To find where the volume per atom of Al (fcc) comes to 16.639 Å³, within 0.010 Å³, we vary the strain along [001] under uniaxial stress and calculate each setting with MEAM in LAMMPS 22 Jul 2025. Each candidate setting must come from this list: -2, -1, 0, +1 and +2 %.

At 0 %, the calculation returns 16.542 Å³. So far the result is too low, and physics points the way: stretching a crystal usually gives it more volume. The search therefore tries +1 % and obtains 16.591 Å³. A linear estimate places the target around +2.0 %. We take the nearest setting, +2 %, and obtain 16.641 Å³. The value falls inside the tolerance around the target, which ends the search after three runs.